Target: a volume per atom of 26.63 Å³ for GaInSbP (R3m), within 0.03 Å³. Parameter: strain along [0001] under uniaxial stress. Method: PBEsol in VASP. Calculations are available only at the following settings: -1.6, -0.8, 0, +0.8 and +1.6 %.

The search starts at -0.8 %, with a result of 26.77 Å³. The last value is too high. Because stretching a crystal usually gives it more volume, the search moves to -1.6 %. The result there is 26.64 Å³. This is within the tolerance, and the search ends.